The question is which of 10 crystals that contain strontium has a formation energy of -0.6096 eV/atom, within 0.1000 eV/atom. I calculated the formation energy for one candidate at a time, with PBEsol in VASP 6.6.1.

Here is the volume per atom of each candidate, taken from earlier calculations.

```
candidate	volume per atom (Å³)
SrTi3Pb2O9 (Amm2)	12.16
SrZrAl2O6 (R32)	10.19
SrTiN2 (P-6m2)	15.51
SrAl2Si2 (P-3m1)	22.15
Ba3SrRu2O9 (P-3m1)	14.16
SrCa4S5 (R-3m)	23.24
SrNiAgP2 (I-4m2)	16.92
SrCaHfTiO6 (I-4)	12.24
BaSr3Si4N8 (Cm)	14.03
SrNiWPbO6 (F-43m)	12.19
```

Earlier results tell us something about crystals that contain strontium. When the volume per atom is larger, the formation energy is mostly higher too. I relied on that.

1. The search began with SrAl2Si2. That gives -0.3041 eV/atom.
2. The result is above the target. I moved to a crystal with a smaller volume per atom, SrNiAgP2 with 16.92 Å³. It comes out at -0.5735 eV/atom.

SrNiAgP2 meets the target with -0.5735 eV/atom. That took two runs.